This search covers 11 point defects in crystals that contain zinc. The goal is a change in volume per atom of 1.09 %, within 0.20 %. Candidates are calculated one at a time with PBE+D3(BJ) in VASP.

Earlier calculations give the distance to the site's neighbours of every candidate. These values are listed below.

\begin{tabular}{lrrr}
\hline
candidate & crystal structure & defect & mean distance to neighbours (Å) \\
\hline
ZnPb3O4 & P4mm & 16.7\% In & 2.215 \\
Ta2ZnS4 & P-3m1 & Cd-doped, cell of 28 atoms & 2.607 \\
ZnPbSeS & P3m1 & Bi-doped, cell of 32 atoms & 2.790 \\
ZnCd2Cl6 & P-3m1 & 12.5\% Ga & 2.611 \\
ZnSnTe2 & R3m & In-doped, cell of 28 atoms & 2.815 \\
ZnAu2SiO4 & P-3m1 & 25\% N & 1.853 \\
MgZnCl4 & C2/m & 16.7\% Ga & 2.591 \\
ZnAl2SiO6 & P-3m1 & Ga-doped, cell of 40 atoms & 2.037 \\
ZnSnTeC & I2\_12\_12\_1 & 25\% Sb, −1\% biaxial strain in the (001) plane & 2.216 \\
ZnSnSe2 & R3m & Bi-doped, cell of 28 atoms & 2.946 \\
ZnCdSeS & R3m & 25\% P & 2.368 \\
\hline
\end{tabular}

For point defects in crystals that contain zinc, earlier results link two properties. A larger distance to the site's neighbours mostly comes with a larger change in volume per atom. We pick candidates with this in mind.

The first calculation is for ZnCdSeS with 25% P. It gives −0.67 %. We are below the target. Next is MgZnCl4 with 16.7% Ga, with a larger distance to the site's neighbours of 2.591 Å. Its result is 1.19 %. The value agrees with 1.09 % within the tolerance. So this crystal is the one we wanted.